**Locating a prescribed Young's modulus within crystals of space group Amm2**

Target: a Young's modulus of 54.6 GPa, within 8.0 GPa. Candidates: 13 crystals of space group Amm2. Method: SevenNet-l3i5 in SevenNet 0.13.0, one candidate per run.

From earlier calculations, the volume per atom is known for each candidate. The values are:

```
candidate	volume per atom (Å³)
V3Mn3Sn2	14.562
MgZn2CdS4	23.491
Zn3CdS2O2	17.937
Ta2NbCo3SiGe2	14.009
FeCoB2	7.871
Ni3Pd2RuSi3	12.612
SrCaIr2O6	12.180
Fe3OsB8	8.071
Mn3FeRu2As3	14.238
W2Si3Ge	14.130
ScTaPb2O6	14.222
ZrHf3Si8	16.521
Co3Cu3Sn2	13.561
```

The choice of the next candidate follows a trend from earlier results for crystals of space group Amm2: where the volume per atom is larger, the Young's modulus is mostly lower.

First, ZrHf3Si8 is calculated. Result: 179.1 GPa. Too high. A crystal with a larger volume per atom is chosen, MgZn2CdS4 (23.491 Å³), and gives 43.6 GPa. Too low. A crystal with a smaller volume per atom is chosen, Zn3CdS2O2 (17.937 Å³), and gives 58.1 GPa. The search ends with this crystal.